The aim is to identify the share of Al replaced by In for which AlSb (zinc blende) exhibits a density of 5.2 g/cm³ within 0.1 g/cm³. The calculations employ LDA as implemented in Quantum ESPRESSO 7.5. In the present work, only the settings 0, 25, 50, 75 and 100 % were accessible to calculation.

A first calculation is made at 100 %, giving 5.9 g/cm³.

A result that is too high at the outermost setting leaves only one direction open. The subsequent run therefore used 50 %, for which the value was 5.2 g/cm³. With this result inside the tolerance, the search is complete after two runs in total.